Screening of crystals of space group I-4m2 for a chosen elastic constant C33

I wanted to find which of 9 crystals of space group I-4m2 has an elastic constant C33 of 256.1 GPa, within 10.0 GPa, calculating the elastic constant C33 for one candidate at a time with MACE-MPA-0 in MACE 0.3.16. The formation energy of each candidate is known from earlier calculations and is listed below.

```
candidate   formation energy (eV/atom)
ZrCoNiSi2                        -0.81
HfSi2SnO8                        -2.79
FeCoNi2                          -0.03
FeCoPd2                           0.00
HfNbSiGeO8                       -2.74
Si4SnC5                          -0.04
In3As2P                          -0.24
FeCoPt2                          -0.14
AlNiCu                            0.01
```

Among crystals of space group I-4m2, earlier results indicate that a higher formation energy usually comes with a lower elastic constant C33. This tells me which candidate to try.

I started with HfNbSiGeO8 and obtained 391.6 GPa. Since the value exceeds the target, I took ZrCoNiSi2, whose formation energy is higher at -0.81 eV/atom. The result was 285.2 GPa. A straight line through the last two results puts the target at a formation energy of about -0.28 eV/atom. Of the remaining candidates, In3As2P comes nearest (-0.24 eV/atom), and it gave 75.7 GPa. After three runs, I am ending the search without a match. Based on the results so far and the rule guiding the search, the crystal I am looking for should have a formation energy between -0.81 eV/atom and -0.24 eV/atom, but none of the untried candidates falls in that range. The closest result was that of ZrCoNiSi2, with 285.2 GPa.